## Which of the crystals of space group P1 has the wanted shear modulus?

We look for a crystal with a shear modulus of 38 GPa, within 2 GPa. There are 10 crystals of space group P1 to choose from. Each candidate is calculated on its own, with PET-OMAD-S in UPET 0.3.1.

For each candidate, the volume per atom is known from earlier work. Here are the values.

| candidate | volume per atom (Å³) |
|---|---|
| HfSi2Ge2SnN8 | 11.664 |
| AlGa2In3AsP5 | 23.095 |
| Mg4Te2SeS | 28.450 |
| SiGeSnPb2C3 | 17.916 |
| ZnCdHg10Te12 | 29.582 |
| Mg2WMoH4O10 | 11.813 |
| Al3Ga2InSb6 | 29.723 |
| Al6Ga4In2As3P9 | 21.718 |
| Al2GaIn3P6 | 22.713 |
| Zn2CdHg7Te10 | 33.144 |

Earlier results for crystals of space group P1 show a pattern. Those with a larger volume per atom mostly have a lower shear modulus. This guides our choice.

First we calculate HfSi2Ge2SnN8. Its shear modulus is 80 GPa. The result is too high, so we go to a larger volume per atom. The next candidate is Mg4Te2SeS (volume per atom 28.450 Å³). We get 13 GPa. A linear estimate from the last two results gives a volume per atom of about 22.187 Å³. Among the crystals left, Al6Ga4In2As3P9 is nearest, at 21.718 Å³. It gives 38 GPa. The search ends here, after three runs. This is the crystal we looked for.